The question addressed here is what share of Se replaced by S gives HfPt2TeSe5 (Cm) a lattice parameter a of 18.58 Å, within 0.03 Å. It is answered by a sequence of optB88-vdW calculations in CP2K 2026.2. Calculations are available only at the following settings: 0, 40, 60, 80 and 100 %.

A first calculation at 40 % returns 18.80 Å. Being too high, this value calls for a second run, since the direction cannot be inferred from one point. At 60 % the result is 18.65 Å. Since the value approached the target without reaching it, the next setting, 80 %, lies further in the same direction. The result is 18.57 Å. The deviation from the target is within the tolerance, and the search stops here. An interpolation between the calculated points places the exact value of 18.58 Å at roughly 77.5 %.